The pressure at which Al3Cu3Ir2 (P-6m2) reaches a target lattice parameter c

We want to find the pressure at which the lattice parameter c of Al3Cu3Ir2 (P-6m2) reaches 7.5151 Å, within 0.0050 Å. We answer this with calculations using PET-OMAD-S in UPET. Only the following settings are possible for the runs: 0, 2, 4 and 6 GPa.

The first run is at 0 GPa. It gives 7.6127 Å. The result was too high, so the setting had to change. From physics, pressure usually shortens the lattice parameters. This points to 2 GPa, which gave 7.5777 Å. From the last two runs, a straight line puts the target near 5.6 GPa. We use 6 GPa, which is nearest. This gives 7.5133 Å. So the target of 7.5151 Å is met within the tolerance. It took three runs.